Search over pressure for a target lattice parameter a of Mg2PtPb (P6_3/mmc)

This search looked for the pressure that brought the lattice parameter a of Mg2PtPb (P6_3/mmc) to 4.749 Å, within 0.002 Å, using WC calculations in SIESTA. Runs were possible only at 0, 0.5, 1 and 2 GPa.

The search began at 0 GPa, which gave 4.766 Å. The last value was too high. The next setting, 0.5 GPa, was taken from the side indicated by the fact that pressure usually shortens the lattice parameters, and the run gave 4.758 Å. A linear estimate from the last two runs put the target at about 1.06 GPa, so the next run was at 1 GPa, the closest setting available. It gave 4.749 Å. Since this lay within the tolerance, the search was complete.